On the pressure required for a given basal-plane thermal expansion coefficient at 300 K in MoSi2 (I4/mmm)

This page records a search for the pressure that brings the basal-plane thermal expansion coefficient at 300 K of MoSi2 (I4/mmm) to 6.52 ×10⁻⁶/K (tolerance 0.04 ×10⁻⁶/K), using PET-OMAD-S as implemented in UPET. Calculations are available only at 0, 1.5, 3, 4.5 and 6 GPa.

The search begins at 0 GPa, where the result is 7.32 ×10⁻⁶/K. With the first run at the outermost setting and its value too high, only settings on the opposite side are left to consider. The next run, at 3 GPa, gives 6.86 ×10⁻⁶/K. The last step went in the right direction but not far enough, so the next run is at 4.5 GPa, which gives 6.65 ×10⁻⁶/K. A straight line through the last two runs reaches the target at about 5.4 GPa. The nearest available setting, 6 GPa, gives 6.45 ×10⁻⁶/K. Neither 4.5 GPa nor 6 GPa, the two neighbouring settings whose results enclose 6.52 ×10⁻⁶/K, comes within the tolerance. The nearer result belongs to 6 GPa and amounts to 6.45 ×10⁻⁶/K. A linear estimate between the two points gives about 5.5 GPa for the target.